# Screening crystals of space group I4mm by transverse speed of sound

Using PET-MAD-S 1.6 in UPET 0.3.1, we go through 11 crystals of space group I4mm one at a time, looking for a transverse speed of sound of 2.65 km/s within 0.08 km/s.

For reference, these are the mean nearest-neighbour distances of the candidates from earlier calculations.

<table>
<tr><th>candidate</th><th>mean nearest-neighbour distance (Å)</th></tr>
<tr><td>InCu2Au2Sn</td><td>2.6906</td></tr>
<tr><td>Mg5TeSe2S2</td><td>2.6017</td></tr>
<tr><td>AlGaInN3</td><td>1.9978</td></tr>
<tr><td>AlGaInP3</td><td>2.4429</td></tr>
<tr><td>CdIrSi3</td><td>2.5087</td></tr>
<tr><td>AlGaInAs3</td><td>2.5426</td></tr>
<tr><td>AlWBi</td><td>2.7746</td></tr>
<tr><td>NbW2Si5Ge</td><td>2.6169</td></tr>
<tr><td>AlGaInSb3</td><td>2.7377</td></tr>
<tr><td>W2MoSi5Ge</td><td>2.5915</td></tr>
<tr><td>SrZnSi3</td><td>2.6462</td></tr>
</table>

Among crystals of space group I4mm, a larger mean nearest-neighbour distance mostly goes with a lower transverse speed of sound, according to earlier results. That helps us pick the next candidate.

The first candidate, AlGaInSb3, comes out at 2.10 km/s. That is too low, so next we take a crystal with a smaller mean nearest-neighbour distance: Mg5TeSe2S2, whose mean nearest-neighbour distance is 2.6017 Å. It gives 3.17 km/s. Going by a straight line through the last two points, a mean nearest-neighbour distance of about 2.6678 Å should hit the target. The nearest candidate left is SrZnSi3 (2.6462 Å), giving 2.60 km/s. Close enough to 2.65 km/s. This crystal is the one we were after.